Calculations with PET-MAD-S 1.6 in UPET 0.3.1, one candidate at a time, should find which of 12 crystals of space group P2/m that contain tellurium has a lattice parameter b of 4.450 Å within 0.010 Å.

The following table shows the mean atomic mass, known in advance for every candidate.

| candidate | mean atomic mass (u) |
|---|---|
| Pb6Te5Se | 163 |
| MgInTe2I | 104 |
| Sn4Pb2Te3Se3 | 126 |
| Pb4TeSeS2 | 137 |
| CoBiTe | 132 |
| Cd4Te2SeS | 102 |
| KSc2AgTe4 | 93 |
| Sn4Te2SeS | 105 |
| GeBiTe2 | 134 |
| Pb4Te2SeS | 149 |
| GaInTeSe | 98 |
| Ge2Sn4Te3Se3 | 103 |

Earlier results for crystals of space group P2/m that contain tellurium guide the search. In these crystals, the lattice parameter b is mostly larger when the mean atomic mass is higher.

1. A first calculation for Cd4Te2SeS yields 4.109 Å.
2. This is too low, so the next candidate has a higher mean atomic mass: GeBiTe2, with 134 u. It gives 4.446 Å.

So the search ends here, with the crystal it looks for.